## Setting the biaxial strain in the (11-20) plane to obtain a target band gap for Zn3SeS2 (P3m1)

We want to know the biaxial strain in the (11-20) plane for which the band gap of Zn3SeS2 (P3m1) comes to 1.29 eV within 0.02 eV. Calculations with PBE, carried out in Quantum ESPRESSO, will tell us. Only -2.4, -1.2, 0, +1.2 and +2.4 % are available as settings for the runs, and any answer must be chosen from among them.

Our first run is at 0 %, and it comes out at 1.43 eV. This is too high, and from a single run we cannot tell which way to go, so we make a second run at +2.4 %. It gives 1.12 eV.

The linear estimate based on the last two runs is about +1.1 %. Since +1.2 % is the nearest setting we have, we run there and find 1.28 eV. That is close enough to the target of 1.29 eV, and the search stops after three runs.